Using SevenNet-l3i5+D3(BJ) in SevenNet 0.13.0, I searched for the biaxial strain in the (001) plane at which Sr3HfTiO7 (I4mm) has a density of 5.825 g/cm³, within 0.020 g/cm³. Settings other than -2.4, -1.2, 0, +1.2 and +2.4 % could not be run, so only those values are covered.

First try: 0 %, which gives 5.981 g/cm³. So far the result is too high, and stretching a crystal usually lowers its density. That points to +1.2 %, and running it gave 5.881 g/cm³. Based on a straight line through the previous two runs, about +1.9 % should do it. Running at +2.4 %, the nearest option, gives 5.782 g/cm³. In the end no available setting works. The target, 5.825 g/cm³, lies between the results of the neighbouring settings +1.2 % and +2.4 %, and both fall outside the tolerance. +2.4 % is closest, at 5.782 g/cm³, and a straight-line estimate between the two puts the target near +1.9 %.